The aim is to find, among 12 crystals that contain zirconium, a crystal whose mean nearest-neighbour distance is 2.22 Å to within 0.02 Å. Candidates were calculated one after another using rigid-ion Morse in LAMMPS.

Each candidate is listed below together with its known mean atomic mass.

| candidate | mean atomic mass (u) |
|---|---|
| MgZrO3 (Imma) | 32.7 |
| BaSrZrGeO6 (F-43m) | 48.5 |
| ZrTiO4 (Pmc2_1) | 33.8 |
| CaZrO3 (Pnma) | 35.9 |
| Ba4CaZr5O15 (Cmmm) | 51.4 |
| BaCaZr2O6 (Amm2) | 45.6 |
| ZrZnO3 (R-3) | 40.9 |
| Sr3ZrTi2O9 (Cmmm) | 39.6 |
| ZrSiO4 (C2) | 30.6 |
| Ba3Zr2TiO9 (P4/mmm) | 52.4 |
| Mg2ZrSiO6 (R3) | 26.4 |
| ZrSiGe2O8 (P3m1) | 32.7 |

The selection is guided by earlier results for crystals that contain zirconium: in these, a higher mean atomic mass mostly goes with a larger mean nearest-neighbour distance.

The value obtained for ZrTiO4, the starting candidate, is 1.92 Å. The value lies below the target. BaSrZrGeO6, whose mean atomic mass is higher at 48.5 u, is therefore calculated next and gives 2.12 Å. The next candidate is Ba3Zr2TiO9, selected for its higher mean atomic mass of 52.4 u, since the previous value was too low. Its result is 2.21 Å. This is the crystal that was looked for, and the search concludes after three runs.